## Selecting from crystals of three elements on the basis of volume per atom

One at a time, 11 crystals of three elements are calculated with r2SCAN in VASP 6.6.1 until one shows a volume per atom of 26.13 Å³, within 0.70 Å³.

The table below lists the mean atomic mass, already known, for each candidate.

```json
[
  {"candidate": "PbZrO3", "structure": "Pbam", "mean atomic mass (u)": 69.3},
  {"candidate": "GaAlN2", "structure": "Cm", "mean atomic mass (u)": 31.2},
  {"candidate": "HfTiSe4", "structure": "Cmmm", "mean atomic mass (u)": 90.4},
  {"candidate": "PbSnS2", "structure": "Pmm2", "mean atomic mass (u)": 97.5},
  {"candidate": "Pb4Se3S", "structure": "P4/mmm", "mean atomic mass (u)": 137.2},
  {"candidate": "VMoC2", "structure": "R-3m", "mean atomic mass (u)": 42.7},
  {"candidate": "ZrWO4", "structure": "Pc", "mean atomic mass (u)": 56.5},
  {"candidate": "TiVC2", "structure": "P4/mmm", "mean atomic mass (u)": 30.7},
  {"candidate": "W4Mo3N7", "structure": "P-6m2", "mean atomic mass (u)": 80.1},
  {"candidate": "Pt3SnTe8", "structure": "P2/m", "mean atomic mass (u)": 143.7},
  {"candidate": "TlAuPd2", "structure": "Pm-3m", "mean atomic mass (u)": 153.5}
]
```

Among crystals of three elements, a higher mean atomic mass has mostly gone with a larger volume per atom in earlier results, and this guides the search. For TiVC2, the first candidate, the result is 9.52 Å³. Too low a result calls for a higher mean atomic mass, and Pb4Se3S, with 137.2 u, gives 28.82 Å³. That is too high, so a crystal with a lower mean atomic mass comes next: PbSnS2, whose mean atomic mass is 97.5 u. It gives 26.07 Å³. The target of 26.13 Å³ is met by PbSnS2, which gives 26.07 Å³.